## Searching among crystals of space group C2/c for a particular volume per atom

The task: find among 8 crystals of space group C2/c one whose volume per atom is 12.746 Å³, within 0.500 Å³. I worked through the candidates one at a time with vdW-DF-C09 in SIESTA.

Here is the mean atomic mass of each candidate, known in advance:

```
candidate  mean atomic mass (u)
TiGe2O6                    32.1
ZnMoO4                     37.6
Ni4B3                      38.2
ScBiS2                     79.5
ScSbS2                     57.7
Ge2SnO6                    40.0
RuO4                       33.0
AlInS2                     51.5
```

In earlier results for crystals of space group C2/c, a higher mean atomic mass is mostly paired with a larger volume per atom. I used that pattern to decide which candidate to try.

The first candidate is ZnMoO4, and its volume per atom comes out as 11.610 Å³. Since the value is too low, I chose Ge2SnO6, with a mean atomic mass of 40.0 u, which is higher. The result is 13.082 Å³. This is the crystal I was looking for, and the search ends after two runs.